This search looks for the strain along [111] under uniaxial stress that gives GaP (zinc blende) a volume per atom of 19.966 Å³, with a tolerance of 0.020 Å³. All runs use LDA in CP2K 2026.2. Runs are available only at -2, -1, 0, +1 and +2 %.

A first calculation at 0 % yields 19.713 Å³. So far the value was too low. The next setting, +1 %, lies on the side indicated by the fact that stretching a crystal usually gives it more volume. Its result was 19.837 Å³. By a straight line through the two latest values, the target lies at about +2.0 %. At +2 %, the nearest setting, the result is 19.965 Å³. This is within the tolerance. The search ends after three runs.